How to find the pressure that gives Y2AlBN4 (Cm) a wanted volume per atom

Here we search for the pressure that gives Y2AlBN4 (Cm) a volume per atom of 12.416 Å³, with a tolerance of 0.050 Å³, by running MACE-MPA-0 calculations in MACE 0.3.16. Runs are available at 0, 2.5, 5, 7.5 and 10 GPa and at no other settings.

Starting at 0 GPa, the calculation returns 13.431 Å³. The result is too high, and pressure lowers the volume per atom. Following that, we choose 2.5 GPa for the next run and obtain 13.095 Å³. Drawing a straight line through the last two results, we expect the target near 7.6 GPa. We run at 7.5 GPa, the closest setting we can use, and get 12.552 Å³. We are closer but not there yet. A run further on, at 10 GPa, gives 12.303 Å³. This search does not succeed. The neighbouring settings 7.5 GPa and 10 GPa give results on either side of the target of 12.416 Å³, but both are outside the tolerance. The closer result belongs to 10 GPa, at 12.303 Å³. Joining the two results with a straight line, we would expect the target at about 8.9 GPa.